The question is at which strain along [001] under uniaxial stress the band gap of MgZnO2 (C2/m) reaches 2.177 eV, within 0.007 eV. I approached it with PBEsol calculations in VASP. Calculations can only be run at the following settings: -1, 0, +1 and +2 %.

At +1 %, the calculation gives 2.088 eV. Too low, but with only one run the direction is unknown. A run at -1 % gave 2.177 eV. This lies within the tolerance, so the search ends here.